# Screening crystals that contain rhodium for a target Fermi velocity

Which of 11 crystals that contain rhodium has a Fermi velocity of 4.683 ×10⁵ m/s within 0.200 ×10⁵ m/s? Fermi velocity is calculated one candidate at a time with PBE in GPAW.

The volume per atom of the candidates, from earlier calculations:

```
candidate  structure  volume per atom (Å³)
NiCuRh          I4mm                12.559
Co2NiRh         P3m1                12.000
MnRh2Si      Heusler                13.509
RhRu       CsCl type                14.427
RhW           P4/mmm                14.948
NiRhRu          P3m1                13.098
LiAl2Rh      Heusler                13.840
TiAlCoRh        P4mm                13.463
MnNiRhPb       F-43m                15.707
Al2CuRh         P4mm                14.136
Al2Rh         P4/mmm                17.098
```

For crystals that contain rhodium, earlier results link a larger volume per atom mostly to a higher Fermi velocity. The choice of candidates follows this. MnRh2Si first. Its Fermi velocity comes out as 3.839 ×10⁵ m/s. Since the target is undershot, the next candidate is Al2CuRh, whose volume per atom is larger at 14.136 Å³, and it returns 4.816 ×10⁵ m/s. This crystal is the one looked for, and the search ends here.